## Screening crystals that contain gallium for a given minimum direct gap

Using VASP with r2SCAN, we calculate the minimum direct gap of 17 crystals that contain gallium one at a time, until one reaches 1.4 eV within 0.1 eV. Earlier calculations provide the mean nearest-neighbour distance of every candidate, which we collect here.

```
candidate    structure  mean nearest-neighbour distance (Å)
Sc2GaInN4         P4mm                                 2.17
YGa2N3            Immm                                 2.13
TaNb3Ga4O16         C2                                 1.92
NbGaO4          P2_1/c                                 1.99
Sc2AlGa3N6        P2/m                                 2.12
SrCaNbGaO6         I-4                                 2.09
AlGa3P4          P-4m2                                 2.36
AlGa2InP4         Amm2                                 2.38
GaInBP3           Imm2                                 2.24
Ga4Sb3P          P-43m                                 2.51
Al3Ga2InSb6         Pm                                 2.68
GaInCu2O4         Imm2                                 1.90
YGa2N3            C2/c                                 2.09
YAl2GaN4          C2/m                                 2.05
AlGa3P4           Pmm2                                 2.36
Al3GaAs2P2          Pm                                 2.39
Sc2GaInSe6          R3                                 2.62
```

To choose among the candidates, we use a trend seen in earlier results for crystals that contain gallium: those with a larger mean nearest-neighbour distance mostly show a smaller minimum direct gap.

1. We begin with YAl2GaN4, which gives 2.4 eV.
2. We are above the target, and a crystal with a larger mean nearest-neighbour distance comes next: GaInBP3, at 2.24 Å. Its result is 0.7 eV.
3. From a linear estimate based on the last two runs, the target should lie at a mean nearest-neighbour distance near 2.16 Å. The closest candidate left is Sc2GaInN4, with 2.17 Å. Its result is 0.9 eV.
4. That lies below the target, so we look for a smaller mean nearest-neighbour distance. The choice is SrCaNbGaO6, whose mean nearest-neighbour distance is 2.09 Å, and the result is 4.0 eV.
5. The last two results give a linear estimate. The target should lie at a mean nearest-neighbour distance of about 2.16 Å. Among those left, YGa2N3 (Immm) is closest at 2.13 Å. It yields 1.4 eV.

That matches the target of 1.4 eV, so this is the crystal we wanted, and the search is complete after five runs.